## Target mean nearest-neighbour distance of Pt3Pb2TeS (R3m): scan in biaxial strain in the (0001) plane

At which biaxial strain in the (0001) plane does Pt3Pb2TeS (R3m) reach a mean nearest-neighbour distance of 2.5538 Å, within 0.0010 Å? This is determined by calculations with PBE in VASP 6.6.1. The data set contains runs at -1.5, -0.75, 0, +0.75 and +1.5 % and at no other settings.

Starting value: 2.5634 Å at 0 %. The result is too high. A second point at +0.75 % is needed to establish the direction. It gives 2.5582 Å. From the last two points, a straight line predicts the target at about +1.38 %. Running at +1.5 %, the nearest available value, gives 2.5538 Å. This is within the tolerance, and the search ends.